Among 13 crystals that contain aluminium, one with a formation energy of -0.32 eV/atom within 0.03 eV/atom is sought. LDA calculations in CP2K treat one candidate at a time.

For each candidate, the mean nearest-neighbour distance is known from earlier calculations:

```
candidate    structure  mean nearest-neighbour distance (Å)
Al2In2BiAs3       Amm2                                 2.54
ScAlIn2N4         P3m1                                 2.02
AlGa2B3P3N3      P-62m                                 1.82
Al2Ga2SbAs3         Pm                                 2.46
AlGa7Sb8          Pmm2                                 2.62
Al4Sb3P           Cmmm                                 2.77
Al2In2SbAs3       Amm2                                 2.52
Al8CoNi3        P4/mmm                                 2.40
Mg2AlAgSe4       I-42m                                 2.45
Al3GaInP5          R3m                                 2.36
Al3CoCu           P3m1                                 2.39
Al8As5P3          Amm2                                 2.39
Al4CoNi3Si4         Cm                                 2.31
```

In earlier results for crystals that contain aluminium, those whose mean nearest-neighbour distance is larger mostly have a higher formation energy. The selection follows this rule, restricted to crystals that contain aluminium.

First candidate: Al8As5P3, giving -0.55 eV/atom.

This is too low, so a crystal with a larger mean nearest-neighbour distance is next: AlGa7Sb8, with 2.62 Å. It gives -0.15 eV/atom.

Linear estimate: a mean nearest-neighbour distance of about 2.52 Å. The nearest remaining candidate, Al2In2SbAs3 (2.52 Å), gives -0.27 eV/atom.

A linear estimate through the last two points gives a mean nearest-neighbour distance of about 2.48 Å, so Al2Ga2SbAs3, at 2.46 Å, is next. It yields -0.34 eV/atom.

With this result the crystal meets the target of -0.32 eV/atom, after four runs in all.